# Screening of films with (010) faces for a target electron affinity

Among 10 films with (010) faces, a crystal with an electron affinity of 2.77 eV (tolerance 0.04 eV) is sought. Candidates are calculated one after the other with PBE using Quantum ESPRESSO 7.5. Structural relaxation was carried out in advance with PBEsol. Values of the band gap are available for all candidates from earlier calculations. They are set out in the following table.

```
candidate        crystal structure                    film  band gap (eV)
Cu2BrCl(010)                Pmc2_1                  19.9 Å            0.9
ZrHfO4(010)                 P2_1/m                   3.4 Å            4.4
PbCO3(010)                    Pnma                  10.3 Å            3.5
LiC(010)                      Immm                  12.0 Å            2.7
CdHg2Te3(010)                 Imm2                  20.7 Å            0.4
Sc2GeTe3Se(010)               Imm2                   8.7 Å            0.3
CdAs(010)                        –  8 Å, As at the surface            0.7
ZnGeN2(010)                 Pna2_1                   9.6 Å            1.7
AlGaInN3(010)                   Cm                  14.7 Å            1.3
SnS(010)                      Pnma                   8.1 Å            1.1
```

Among films with (010) faces, those with a larger band gap have mostly been found to have a smaller electron affinity. The choice is guided accordingly. A first calculation is made for PbCO3(010), giving 3.24 eV. As the value lies above the target, ZrHfO4(010) is selected, having a larger band gap of 4.4 eV. It gives 2.79 eV. The crystal looked for is thus identified, its result matching the target of 2.77 eV.